Sequential MS2 calculations in GPAW are used to identify, among 8 sheets that contain selenium, a crystal with an ionisation energy of 4.8 eV within 0.1 eV. The calculations used structures relaxed at the rev-vdW-DF2 level. The band gap of the candidates, known from previous calculations, is listed below.

| candidate | form | band gap (eV) |
|---|---|---|
| Ge2SeS | 2 layers | 1.3 |
| SnSe | 3 layers | 0.8 |
| MoSe2 | single layer | 1.5 |
| Ge2TeSe | single layer | 0.6 |
| Pb2TeSe | single layer | 0.9 |
| Sn2TeSe | single layer | 0.4 |
| WSe2 | 2 layers | 1.5 |
| GeSnSe2 | single layer | 0.8 |

Earlier results for sheets that contain selenium show that a larger band gap mostly accompanies a higher ionisation energy. This trend guides the choice of candidates.

The first candidate, Sn2TeSe, gives an ionisation energy of 4.1 eV.

The last value lies below the target. Moving to a larger band gap, Pb2TeSe (0.9 eV) is calculated, and 4.4 eV is obtained.

The result is too low. Next is a crystal with a larger band gap: Ge2SeS, with 1.3 eV. It gives 4.8 eV.

This crystal meets the criterion. The search ends after three runs.